**Required pressure for a target Debye temperature in ReO3 (ReO3 type)**

The Debye temperature of ReO3 (ReO3 type) depends on the pressure. Target: 605.3 K, tolerance 0.6 K. Each run is a PBEsol calculation in VASP. The calculations cover 5, 10, 15 and 20 GPa. No other settings are available.

We begin at 5 GPa and get 600.2 K.

Run one was made at an extreme setting and came out too low. That leaves settings on one side only. 10 GPa is next, with a result of 605.1 K.

This is within the tolerance. The search ends after two runs.